The aim is a lattice parameter c of 5.16 Å (tolerance 0.01 Å) for ZrSi (Pnma), to be reached by varying the share of Zr replaced by W. Calculations use PBEsol in GPAW 26.7.0. No setting other than 0, 6.25, 12.5 and 25 % can be sampled.

We start at 6.25 % and obtain 5.25 Å. The value is too high. To learn which way to move, a second run at 0 % is made, giving 5.28 Å. The last two results, joined by a straight line, meet the target at roughly 25.0 %. At 25 %, the nearest setting, the calculation yields 5.16 Å. The result is close enough to the target of 5.16 Å, so no further runs are needed.